# Selection of crystals that contain scandium by formation energy

The objective is to find, among 15 crystals that contain scandium, a crystal whose formation energy is −0.82 eV/atom within 0.10 eV/atom. Each candidate is calculated separately with LDA in GPAW 26.7.0. Earlier calculations provide the mean nearest-neighbour distance for each candidate. These values are given in the following table.

```
candidate	mean nearest-neighbour distance (Å)
ScIr (CsCl type)	2.7372
ScAl2BiO6 (I-42m)	1.9503
ScInN2 (P3m1)	2.0856
Sc2GaN3 (P-3m1)	2.1658
La2ScAlO6 (P4/mmm)	2.0527
ScGaO3 (P6_3/mmc)	1.9652
ScAlAg2 (Heusler)	2.7879
Sc3Ga3In2 (P-6m2)	2.8694
ScAlSe3 (P3m1)	2.4458
ScAlGa2N4 (P-42m)	1.9323
Ca2ScTaO6 (Fm-3m)	2.1191
ScInS3 (P6_3/mmc)	2.4971
ScTaO4 (P-4m2)	1.9940
ScCuS2 (P3m1)	2.2995
BaCaScTaO6 (F-43m)	2.1453
```

Earlier results for crystals that contain scandium show that those with a larger mean nearest-neighbour distance mostly have a higher formation energy. This guides the choice of the next candidate.

For Sc2GaN3, the first candidate, the calculated formation energy is −1.64 eV/atom. To raise the result, the next crystal has a larger mean nearest-neighbour distance: ScAlSe3, at 2.4458 Å. Its calculation gives −1.27 eV/atom. Drawing a straight line through the two most recent results gives a mean nearest-neighbour distance of roughly 2.7863 Å. Among those left, ScAlAg2 (2.7879 Å) is nearest and yields −0.41 eV/atom. A linear estimate from the last two results places the target near a mean nearest-neighbour distance of 2.6248 Å. The closest remaining candidate is ScIr, at 2.7372 Å. Its result is −1.03 eV/atom. The results to date indicate that the sought crystal would have its mean nearest-neighbour distance in the range 2.7372 Å to 2.7879 Å. This follows from the rule that directed the search. Of the candidates still untried, none falls within this range. The best result obtained was −1.03 eV/atom, for ScIr.